Target lattice parameter c of AlN (wurtzite) and the corresponding share of N replaced by O

For AlN (wurtzite), the share of N replaced by O that brings the lattice parameter c to 5.0254 Å within 0.0020 Å was sought through calculations with PET-OMat-S in UPET 0.3.1. Only the values 0, 2.78, 4.17 and 6.25 % can be sampled in the calculations.

A first run was made at 0 % and gave 5.0119 Å. With the first run placed at the end of the range and its value found to be too low, the settings on one side were excluded. The calculation at 4.17 % followed and gave 5.0342 Å.

A straight line through the last two runs reaches the target at about 2.5 %. The nearest available setting, 2.78 %, gave 5.0245 Å. With this, the target was reached to within the tolerance after three runs in total.